For PdCu3N (Pm-3m), we look for the biaxial strain in the (110) plane that gives a volume per atom of 11.98 Å³ (within 0.02 Å³). Calculations with SevenNet-l3i5 in SevenNet will tell us. We can only run the calculation at a fixed set of settings. These are -1.5, 0, +1.5 and +3 %.

The first run is at 0 %. It gives 11.67 Å³.

So far the value is too low. Since stretching a crystal usually gives it more volume, the search moves to +3 %. That run gives 11.98 Å³. That meets the tolerance. No further runs are needed.